Target: a strain normal to the plane of -1.063 % ± 0.100 % for Co3RuSi3Ge (R3). Setting varied: biaxial strain in the (0001) plane. Method: PET-OMat-S in UPET 0.3.1. Runs are available only at -1.5, -0.75, +0.75 and +1.5 %.

A first calculation at -1.5 % yields 1.191 %. Because a crystal that is stretched in a plane usually gets thinner across it, a value that is too high calls for a move toward -0.75 %. That run gives 0.587 %. A linear estimate from the last two runs puts the target near +1.30 %. The closest setting available is +1.5 %, and it yields -1.115 %. The result matches the target of -1.063 % within the tolerance, so the search stops after three runs.